**Finding the share of Se replaced by Te that gives PdSeS (Pca2_1) its target mean nearest-neighbour distance**

We want the share of Se replaced by Te at which the mean nearest-neighbour distance of PdSeS (Pca2_1) comes to 2.36 Å, give or take 0.01 Å. Calculations with PBEsol in VASP 6.6.1 should tell us. For this study, runs are limited to 0, 25, 50, 75 and 100 %, with nothing in between.

At 50 %, the first result is 2.33 Å.

That is too low, and one run does not show which way to move, so the second run goes at 75 %. It gives 2.36 Å. That is inside the tolerance, so the search stops here after two runs.